Here the question is at which biaxial strain in the (100) plane the mean nearest-neighbour distance of ZrO2 (P2_1/c) comes to 2.087 Å (within 0.001 Å). Calculations with PET-MAD-S 1.6 in UPET provide the answer. Runs are available at -1.6, -0.8, 0, +0.8 and +1.6 % and at no other settings.

A first run at +1.6 % returns 2.095 Å. The value so far is too high. Since stretching a crystal usually moves its atoms apart, the next run moved to 0 %, which gave 2.087 Å. That result lies within the tolerance, and no further runs were needed. The search took two runs in total.